Solution: a crystal among crystals that contain germanium with a set minimum direct gap

Among 11 crystals that contain germanium, we look for one with a minimum direct gap within 0.10 eV of 5.16 eV. Calculations with RPBE in Quantum ESPRESSO are run for one candidate at a time. The crystal structures were relaxed beforehand with PBEsol.

For all candidates, the mean atomic mass is known in advance:

| candidate | structure | mean atomic mass (u) |
|---|---|---|
| Si3Ge | R3m | 39 |
| Si2GeO6 | C2 | 25 |
| Si4Ge | R3m | 37 |
| Ti5Pt5Si2Ge3 | R3m | 99 |
| SiGe | Imm2 | 50 |
| Ge2SiN4 | Imma | 33 |
| GeO2 | rutile | 35 |
| Si3Ge3N8 | P-6 | 30 |
| Si3GeC4 | Pmm2 | 26 |
| Si2GeN4 | Pm | 26 |
| Zr2SiGeO8 | I-4 | 34 |

Among crystals that contain germanium, a higher mean atomic mass mostly goes with a smaller minimum direct gap, according to earlier results. We use this to choose the next candidate.

1. Our first choice is SiGe, and its minimum direct gap is 0.51 eV.
2. The result is below the target. We therefore turn to a crystal with a lower mean atomic mass, namely Si2GeO6 (25 u), and obtain 5.15 eV.

Its value matches the target of 5.16 eV within the tolerance, and the search stops after two runs.